Calculations with PBE in CP2K 2026.2 are used to find the pressure at which the volume per atom of Ti2FeSe2S2 (C2/m) comes to 14.369 Å³, to within 0.100 Å³. Calculations are available only at 0, 5, 10 and 20 GPa.

The search begins at 0 GPa, where the result is 16.548 Å³.

Because pressure lowers the volume per atom, a value that is too high points to 10 GPa as the next setting. This run gives 15.235 Å³.

On a linear estimate from the last two points, the target would be met at about 16.6 GPa. A run at 20 GPa, the nearest setting available, gives 14.334 Å³.

The result meets the target of 14.369 Å³ within the tolerance, so the search stops after three runs.

The table below summarises every run described above, in the sequence in which it was performed.

| pressure (GPa) | volume per atom (Å³) |
|---|---|
| 0 | 16.548 |
| 10 | 15.235 |
| 20 | 14.334 |